Tuning the transverse strain of Nb3Co7Mo3 (R3m) by strain along [0001] under uniaxial stress

Target: a transverse strain of -0.224 % for Nb3Co7Mo3 (R3m), within 0.050 %. Setting varied: strain along [0001] under uniaxial stress. Method: PBE in the unnamed plane-wave code. The data set covers -2, -1, +1 and +2 % and no other settings.

At -2 %, the first run gives 0.510 %.

The last value was too high. It is known that a crystal that is stretched in one direction usually shrinks across it. The next run therefore uses +1 %, and the result is -0.243 %.

This is within the tolerance. The search ends here.

Interpolating between the runs gives about +0.92 % for exactly -0.224 %.